### Worked example: which of the crystals of space group P3m1 has the wanted mean nearest-neighbour distance

The task is to find, among 11 crystals of space group P3m1, a crystal with a mean nearest-neighbour distance of 2.69 Å, within 0.02 Å. The mean nearest-neighbour distance is computed for one candidate after another, using PET-MAD-S 1.6 in UPET. We already have the mean atomic mass for each crystal. It is shown in the table.

```json
[
  {"candidate": "Si5Ge6Sn", "mean atomic mass (u)": 57.91},
  {"candidate": "GaCuTeSe", "mean atomic mass (u)": 84.96},
  {"candidate": "ZnCd2Te2S", "mean atomic mass (u)": 96.24},
  {"candidate": "Ga3PN2", "mean atomic mass (u)": 44.69},
  {"candidate": "In3SbP2", "mean atomic mass (u)": 88.03},
  {"candidate": "TiWC", "mean atomic mass (u)": 81.24},
  {"candidate": "VGe2B", "mean atomic mass (u)": 51.75},
  {"candidate": "CsRbTiF6", "mean atomic mass (u)": 42.25},
  {"candidate": "CuInS2", "mean atomic mass (u)": 60.62},
  {"candidate": "Li6AlSn5", "mean atomic mass (u)": 55.18},
  {"candidate": "Ga3InSb4", "mean atomic mass (u)": 101.38}
]
```

Earlier results give us a guide for crystals of space group P3m1. The mean atomic mass and the mean nearest-neighbour distance mostly rise together in them. So a higher mean atomic mass points to a larger mean nearest-neighbour distance. The first candidate is VGe2B. Its mean nearest-neighbour distance comes out as 2.20 Å. This is too low. So we choose a crystal with a higher mean atomic mass: In3SbP2, with 88.03 u. It gives 2.59 Å. A straight line through the last two results puts the target at a mean atomic mass of about 97.33 u. Of the remaining crystals, ZnCd2Te2S comes nearest, with 96.24 u. It gives 2.61 Å. That value is too low. A higher mean atomic mass should help, so we try Ga3InSb4 (101.38 u). The result is 2.68 Å. The value 2.68 Å for Ga3InSb4 lies within the tolerance. So Ga3InSb4 is the answer, found after four runs.